Candidates from films with (010) faces that contain nitrogen with a required work function

We look for a crystal among 9 films with (010) faces that contain nitrogen whose work function is 4.322 eV, to within 0.070 eV. Each candidate is calculated in turn with PBEsol, using Quantum ESPRESSO 7.5. Previous calculations have established the mean nearest-neighbour distance of each candidate. These values are collected here.

```
candidate        crystal structure    film  mean nearest-neighbour distance (Å)
Zr2Ti2NbN5(010)               Immm   8.8 Å                                 2.13
HfTiNbN3(010)                 Imm2   4.4 Å                                 2.13
Zr3Hf2C2N3(010)               Immm   4.6 Å                                 2.19
TaNbN2(010)                   Pmm2   4.4 Å                                 2.10
Hf4CN(010)                    Cmmm  11.3 Å                                 2.22
Ti2NbCN2(010)                 Imm2   6.4 Å                                 2.07
Ta5NbC3N3(010)                Amm2   9.1 Å                                 2.05
Ta3CN2(010)                   Amm2   4.6 Å                                 2.01
ZrHf3N4(010)                  C2/m   8.0 Å                                 2.16
```

Earlier results for films with (010) faces that contain nitrogen show that those with a larger mean nearest-neighbour distance mostly have a smaller work function. This guides the choice of the next candidate.

We start with Ti2NbCN2(010), which gives 3.236 eV. The result lies below the target. We therefore move to a smaller mean nearest-neighbour distance and calculate Ta3CN2(010) (2.01 Å), which yields 4.361 eV. This crystal therefore meets the requirement, which completes the search.